Which of 10 films with (10-10) faces has an ionisation energy of 7.783 eV, within 0.090 eV, is examined here with PBE in VASP 6.6.1, the ionisation energy being calculated for one candidate at a time. Prior to these calculations, the structures were relaxed with PBEsol. Values of the band gap are available from earlier calculations for all candidates and are collected in the table below.

| candidate | crystal structure | film | band gap (eV) |
|---|---|---|---|
| CdS(10-10) | wurtzite | 14.3 Å | 1.44 |
| AlIn3N4(10-10) | – | 12 Å, Al at the surface | 0.50 |
| Al2GaInO6(10-10) | P-3m1 | 5.5 Å | 1.75 |
| Al6SeC3S2(10-10) | P31m | 15.5 Å | 1.50 |
| SiC(10-10) | P6_3mc | 8.0 Å, H-capped | 2.75 |
| ZnO(10-10) | wurtzite | 5.6 Å | 1.31 |
| MgZnCdTe3(10-10) | P6_3mc | 11.6 Å | 1.61 |
| BaCl2(10-10) | P-62m | 13.9 Å | 4.76 |
| SiO2(10-10) | P3_121 | 10.0 Å | 3.86 |
| SiGe(10-10) | wurtzite | 13.6 Å, H-capped | 0.71 |

In earlier results for films with (10-10) faces, crystals with a larger band gap were mostly found to have a higher ionisation energy, and this was taken into account in choosing the next candidate.

The search is begun with AlIn3N4(10-10), giving 5.160 eV. The result lies below the target. Accordingly, SiO2(10-10), whose band gap of 3.86 eV is larger, is calculated next and gives 7.811 eV. The candidate meeting the target is SiO2(10-10), with 7.811 eV.